The question addressed here is which of 13 point defects in crystals that contain arsenic has a change in volume per atom of 2.9 %, within 0.1 %. The change in volume per atom is calculated with PBEsol in GPAW for one candidate at a time. The table below gives the distance to the site's neighbours of the candidates, taken from earlier calculations.

| candidate | crystal structure | defect | mean distance to neighbours (Å) |
|---|---|---|---|
| Al4Ga4SbAs7 | Pm | Sn-doped, cell of 32 atoms | 2.64 |
| In2AsP | P-4m2 | 25% Cd | 2.57 |
| GaInSbAs | Pmm2 | 12.5% Cd, −1.5% biaxial strain in the (001) plane | 2.67 |
| Ga3Sb2As | Imm2 | Zn-doped, cell of 30 atoms | 2.53 |
| Al3BiSbAs | P3m1 | Pb-doped, cell of 24 atoms | 2.86 |
| Ga4In2SbAs5 | Cm | 16.7% Mg | 2.57 |
| AlGaInAs3 | P3m1 | 12.5% Zn | 2.45 |
| AlInAs2 | P-4m2 | Zn-doped, cell of 32 atoms | 2.45 |
| CaMgAsI | Pmm2 | S-doped, cell of 32 atoms | 2.59 |
| AlGa2InAs4 | Pm | Pb-doped, cell of 32 atoms | 2.74 |
| Ga3In2As5 | I-4m2 | Sn-doped, cell of 30 atoms | 2.66 |
| Al2SbAs | R3m | 25% Si | 2.45 |
| GaAs | zinc blende | Te-doped, cell of 32 atoms | 2.70 |

Previous results for point defects in crystals that contain arsenic suggest a common trend: where the distance to the site's neighbours is larger, the change in volume per atom is mostly larger as well, and the search draws on this.

The first candidate is Zn-doped AlInAs2, and its change in volume per atom is calculated to be -0.2 %. Since this is too low, a crystal with a larger distance to the site's neighbours is taken next: Sn-doped Al4Ga4SbAs7, with a distance to the site's neighbours of 2.64 Å, which gives 2.0 %. This falls short of the target, and the search therefore turns to a crystal with a larger distance to the site's neighbours, namely Te-doped GaAs (2.70 Å). Its result is 2.6 %. The last two results, joined by a straight line, point to a distance to the site's neighbours of about 2.73 Å. The search therefore continues with Pb-doped AlGa2InAs4, whose distance to the site's neighbours of 2.74 Å is the closest among those left, and obtains 2.8 %. This is accordingly the crystal that the search set out to find.